The aim here is to find the biaxial strain in the (001) plane at which Zr2BrN2Cl (Pmm2) has a volume per atom of 20.53 Å³, to within 0.03 Å³. The runs were done with PBE+D3(BJ) in GPAW 26.7.0. Bear in mind that we can only look at -0.8, 0, +0.8 and +1.6 %, since those are the settings for which runs can be done here.

At 0 %, the starting point, the result is 20.35 Å³.

The value so far is too low. Since stretching a crystal usually gives it more volume, the next setting to try is +1.6 %, which gives 20.68 Å³.

A straight-line estimate through the last two runs lands at about +0.87 %. Since +0.8 % is the nearest available setting, that was run next, giving 20.52 Å³.

The search is finished: the result lies within the tolerance, reached in three runs.